### Adjusting biaxial strain in the (0001) plane to reach a target volume per atom for TaNb4N5 (P-6m2)

This section determines the biaxial strain in the (0001) plane for which the volume per atom of TaNb4N5 (P-6m2) is 10.73 Å³ within 0.01 Å³. All runs use PBEsol in VASP 6.6.1. Runs are available at 0, +0.5, +1 and +1.5 % and at no intermediate or further settings.

A first run at 0 % results in 10.65 Å³.

The result so far is too low. Since stretching a crystal usually gives it more volume, the next run used +0.5 %, which gave 10.73 Å³. Since this is close enough to 10.73 Å³, the search is complete.